The question addressed here is the biaxial strain in the (100) plane needed for the minimum direct gap of SiGeAs2O (Cc) to reach 0.932 eV within 0.008 eV. It is answered by LDA calculations run in CP2K. The crystal structures used in these calculations had previously been relaxed with PBEsol. Calculations are available only at -3.6, -2.4, -1.2 and 0 %.

The search starts at -3.6 %, where the result is 0.814 eV. A value that is too low at the extreme setting of the range leaves only one direction open. The search continued with -2.4 % and obtained 0.873 eV.

From a linear estimate through the last two points, the target lies at about -1.2 %. The next run therefore uses -1.2 % and gives 0.934 eV. This lies within the tolerance, and the search ends after three runs.